Among 13 crystals of three elements, the aim was to find one with a formation energy of -3.39 eV/atom within 0.07 eV/atom. The formation energy was calculated for one candidate at a time with LDA in SIESTA 5.4.2.

Values of the mean nearest-neighbour distance from earlier calculations are given for all candidates in the table that follows.

| candidate | mean nearest-neighbour distance (Å) |
|---|---|
| TiW2Se6 (R-3) | 2.5263 |
| Mg2GaPt (F-43m) | 2.7301 |
| CdHg4S5 (I-4m2) | 2.5189 |
| GaInN2 (Pm) | 1.9923 |
| ZnHgS2 (R3m) | 2.3645 |
| Si3Ge3N8 (R-3m) | 1.8325 |
| Bi2SbS3 (P-3m1) | 2.8946 |
| Re2TeS3 (Imm2) | 2.4285 |
| TiTaW2 (P4/mmm) | 2.7337 |
| Co2RhRu (P3m1) | 2.4473 |
| TaNb3N4 (P-6m2) | 2.1832 |
| MgAl2O4 (Imma) | 1.8314 |
| KCuAs (P6_3/mmc) | 2.6730 |

Among crystals of three elements, earlier results showed that the formation energy was mostly higher where the mean nearest-neighbour distance was larger, and candidates were chosen accordingly.

The first candidate was GaInN2, for which the formation energy came out as -0.58 eV/atom. The value was above the target. A crystal with a smaller mean nearest-neighbour distance, MgAl2O4 at 1.8314 Å, was calculated next and yielded -3.38 eV/atom. This matched the target of -3.39 eV/atom within the tolerance, so this crystal was the one being looked for.